Which of 13 aluminium-doped crystals has a maximum gap near the Fermi level of 2.87 eV, within 0.10 eV? We calculate the maximum gap near the Fermi level with r2SCAN+D3(BJ) in the unnamed plane-wave code, one candidate at a time. The distance to the site's neighbours of each candidate is known from earlier calculations and is listed below.

| candidate | crystal structure | defect | mean distance to neighbours (Å) |
|---|---|---|---|
| GaBiTeO6 | P312 | Al-doped, cell of 54 atoms | 1.91 |
| As2Te3 | C2/m | Al-doped, cell of 30 atoms | 2.70 |
| WSe2 | P6_3/mmc | Al-doped, cell of 24 atoms | 2.53 |
| SnF4 | I4/mmm | Al-doped, cell of 25 atoms | 1.82 |
| HgO | Pnma | Al-doped, cell of 32 atoms | 1.78 |
| GaInO3 | P6_3/mmc | Al-doped, cell of 40 atoms | 1.98 |
| ZrPdSn | half-Heusler | Al-doped, cell of 24 atoms | 2.68 |
| Y3Sc4N7 | R3m | Al-doped, cell of 42 atoms | 2.24 |
| Sb2AsS2 | C2/m | Al-doped, cell of 30 atoms | 2.51 |
| WMoTe2S2 | Cm | Al-doped, cell of 36 atoms | 2.65 |
| Cu2ZnSnSe4 | I-4 | Al-doped, cell of 32 atoms | 2.42 |
| GaCd2AgTe4 | I-42m | Al-doped, cell of 32 atoms | 2.62 |
| Mg3Zn5O8 | Cm | Al-doped, cell of 32 atoms | 1.79 |

Earlier results for aluminium-doped crystals show that those with a larger distance to the site's neighbours mostly have a smaller maximum gap near the Fermi level. We use this to guide the choice of the next candidate.

First, we calculate Al-doped SnF4. The result is 4.40 eV. That is too high. Moving to a larger distance to the site's neighbours, we take Al-doped Y3Sc4N7, whose distance to the site's neighbours is 2.24 Å. Its result is 0.43 eV. Drawing a straight line through the previous two points, the target should be near a distance to the site's neighbours of 1.98 Å. The nearest remaining candidate is Al-doped GaInO3, at 1.98 Å, which gives 2.36 eV. The linear estimate from the last two results is a distance to the site's neighbours of about 1.91 Å. The closest remaining candidate is Al-doped GaBiTeO6, with 1.91 Å, and it yields 2.90 eV. With a result this close to 2.87 eV, this crystal is the answer, found after four runs.